Dependence of the mean nearest-neighbour distance of TaNbN2 (P31m) on share of Nb replaced by V, with a search for a set value

The aim is to find the share of Nb replaced by V that brings the mean nearest-neighbour distance of TaNbN2 (P31m) to 2.0033 Å within 0.0040 Å, using PET-OMAD-S calculations performed in UPET 0.3.1. The available runs are restricted to the settings 0, 33.3, 66.7 and 100 %.

The initial run is made at 66.7 % and gives 2.0199 Å. This is above the target, and a single run does not show in which direction to move. A second run is therefore made at 0 %. It gives 2.0801 Å. A straight line through the last two runs reaches the target at about 85 %. The nearest available setting is 100 %, which gives 2.0051 Å. This lies within the tolerance, and the search is complete after three runs.